**A target minimum direct gap among crystals that contain magnesium**

Here the target is a minimum direct gap of 3.733 eV, within 0.100 eV. There are 12 crystals that contain magnesium to choose from. We work through them one at a time with PBE+D3 in SIESTA 5.4.2. Before these calculations, each crystal structure had been relaxed with PBEsol.

The table below gives the known mean atomic mass of each candidate.

```
candidate	structure	mean atomic mass (u)
MgZn5O6	P3m1	37.3
MgO	rock salt	20.2
Mg4CdO5	Immm	29.0
MgHg2PbS4	P3m1	95.1
Mg2Cd2HgS5	R3m	63.4
MgZnHg2S4	P3m1	77.4
MgZn2Cd2Te5	Imm2	101.8
Mg5ZnO6	C2/m	23.6
MgCdTeS	P3m1	74.1
MgHg4S5	I-4m2	98.7
Mg2ZnCdO4	P-4m2	36.3
Lu2MgS4	spinel	71.8
```

Among crystals that contain magnesium, a higher mean atomic mass mostly goes with a smaller minimum direct gap. We use this to choose the next candidate. The first candidate is Mg4CdO5. Its minimum direct gap comes out at 2.816 eV. The value falls short. We choose MgO next, since its mean atomic mass, 20.2 u, is lower. It gives 4.689 eV. A straight line through the last two results puts the target at a mean atomic mass of about 24.7 u. Of the candidates left, Mg5ZnO6 comes nearest, at 23.6 u, and it gave 3.761 eV. This is the crystal we were looking for.